**Selection of crystals that contain lead with a given maximum zone-centre phonon frequency without LO shift**

Using PBE in the unnamed plane-wave code, the maximum zone-centre phonon frequency without LO shift of 15 crystals that contain lead is calculated one candidate at a time until one lies within 20.0 cm⁻¹ of 622.0 cm⁻¹.

The mean nearest-neighbour distance of each candidate, known from earlier calculations, is listed below.

```
candidate,structure,mean nearest-neighbour distance (Å)
Mg2Pb2TeSe3,P3m1,2.763
PbZrO3,cubic perovskite,2.267
NbSnPb2O6,P4/mmm,2.206
CaZrAg2Pb2,P-62m,2.963
Sr2SnPbO6,P4/mmm,2.241
VSnPbC,Pmm2,2.253
SiGe2PbO8,Pmmm,1.902
Si2Ge3Pb,Cm,2.474
Mn2HgPb,P4/mmm,2.921
Ba2TiPbO6,P4mm,2.153
SnPb2Te2Se,P-3m1,3.163
La3Pb,Cu3Au type,3.599
Hg2PbP2,P-4m2,2.843
HgPb2Te2Se,P-3m1,3.108
CdPbS2,P3m1,2.640
```

Since earlier results for crystals that contain lead mostly pair a larger mean nearest-neighbour distance with a lower maximum zone-centre phonon frequency without LO shift, the candidates are chosen accordingly. The search begins with Si2Ge3Pb. Its maximum zone-centre phonon frequency without LO shift is 371.9 cm⁻¹. Below the target, the search moves to a smaller mean nearest-neighbour distance and takes SiGe2PbO8 (1.902 Å). This gives 829.4 cm⁻¹. Joining the last two results by a straight line gives about 2.161 Å as the mean nearest-neighbour distance for the target. Ba2TiPbO6, with 2.153 Å, is nearest among those left and gives 686.2 cm⁻¹. A linear estimate from the last two results places the target near a mean nearest-neighbour distance of 2.266 Å. The closest remaining candidate is PbZrO3, at 2.267 Å, with 515.5 cm⁻¹. From a straight line through the two latest results, the target corresponds to a mean nearest-neighbour distance of roughly 2.196 Å. Among the remaining crystals, NbSnPb2O6 (2.206 Å) is closest. Its result is 605.9 cm⁻¹. This crystal satisfies the tolerance and is the one looked for, and the search concludes after five runs.